At which strain along [11-20] under uniaxial stress does the transverse strain of TaNb2N3 (P-6m2) come to 0.20 %, within a tolerance of 0.04 %? This is established through calculations with PBEsol using VASP. Results can be obtained at -2, -1, +1 and +2 %, and at no other settings.

The first run, at +2 %, gives -0.44 %. The result so far is too low. The relation that a crystal that is stretched in one direction usually shrinks across it determines the side on which the search continues, and the calculation at +1 % yields -0.23 %. A linear estimate based on the last two results places the target near -1.0 %. The run is therefore made at -1 %, the closest available setting, and yields 0.22 %. The value falls within the accepted tolerance, which brings the search to an end after three runs.

The complete set of runs is given in the table below, in chronological order.

```
strain (%)	transverse strain (%)
2	-0.44
1	-0.23
-1	0.22
```